The biaxial strain in the (0001) plane is sought at which AlBPN (P-6m2) has a minimum direct gap of 1.559 eV, with a tolerance of 0.005 eV. Calculations with HSE06@PBE in GPAW 26.7.0 decide the question. The geometries were taken from a prior relaxation with PBE+D3(BJ). Calculations are available only at the following settings: -0.75, 0, +0.75 and +1.5 %.

Run 1: at 0 %, result 1.495 eV. The value is below the target. To find which way the setting must move, a second run is made at +1.5 %, which gives 1.575 eV. Since the target is bracketed by the runs at 0 % and +1.5 %, an intermediate setting, +0.75 %, is tried next. It gives 1.548 eV. Between the neighbouring settings +0.75 % and +1.5 % the result passes 1.559 eV, yet both results lie outside the tolerance. The best available setting is +0.75 %, giving 1.548 eV. A linear estimate puts the target at roughly +1.06 %.